At what biaxial strain in the (10-10) plane does the volume per atom of LaScAl2O6 (P-3m1) come to 11.93 Å³, within 0.01 Å³? To answer this, we ran calculations with r2SCAN in the unnamed code at a sequence of settings. Our runs are restricted to -0.5, 0, +0.5 and +1 %, which means any answer must come from among these points.

A first run at 0 % yielded 11.84 Å³. The value obtained so far was too low, and since stretching a crystal usually gives it more volume, the search moved to +0.5 %, which gave 11.89 Å³. A linear estimate from the latest two points places the target at roughly +0.90 %, and the run at the nearest setting, +1 %, returned 11.93 Å³. The result matches the target of 11.93 Å³ within the tolerance, and with three runs made the search was finished.